Screening of crystals of three elements for a target band gap

Using GPAW and r2SCAN, the band gap of 9 crystals of three elements is calculated one candidate at a time until a value of 1.82 eV within 0.10 eV is found. Before these calculations, the structures were relaxed with PBEsol.

The table below lists the known mean atomic mass of each candidate.

| candidate | mean atomic mass (u) |
|---|---|
| KAlSi (half-Heusler) | 31.39 |
| AlBi3O6 (R3) | 74.99 |
| Ag2AuCl3 (P-3m1) | 86.51 |
| TaCu3Se4 (P-43m) | 85.93 |
| NaAu2Sb (Heusler) | 134.67 |
| In2Ag3Au (P-6m2) | 125.04 |
| NaLi3S2 (Pn-3m) | 17.99 |
| Nb4AlTe8 (F-43m) | 109.19 |
| Ga2Fe4Co (R-3m) | 60.25 |

The choice is guided by earlier results for crystals of three elements, in which a higher mean atomic mass mostly came with a smaller band gap.

The search starts with NaLi3S2, which gives 3.96 eV.

With the result too high, AlBi3O6 is calculated next, as its mean atomic mass of 74.99 u is higher. The value obtained is 2.57 eV.

From a straight line through the two most recent points, a mean atomic mass of about 105.75 u is expected to meet the target. Among those left, Nb4AlTe8 (109.19 u) is nearest, and its result is 0.00 eV.

A straight-line estimate through the last two results gives a mean atomic mass of about 84.97 u. The nearest remaining candidate, TaCu3Se4 at 85.93 u, yields 1.75 eV.

This crystal is therefore the one sought, and the search ends after four runs.